This section determines, by PBE calculations in VASP, the share of Ta replaced by Nb that brings the lattice parameter a of Ta2O5 (Pbam) to 5.7784 Å within 0.0030 Å. Only the settings 0, 25, 50, 75 and 100 % can be computed.

A first calculation at 75 % returns 5.7425 Å. Since the result lies below the target and one run fixes no direction, a further run is made at 25 %. It yields 5.7671 Å. From the last two runs a linear estimate gives about 2 %, so the next run is at 0 %, the nearest setting to it. It returns 5.7785 Å. The tolerance is met, and no further runs are needed. The search took three runs.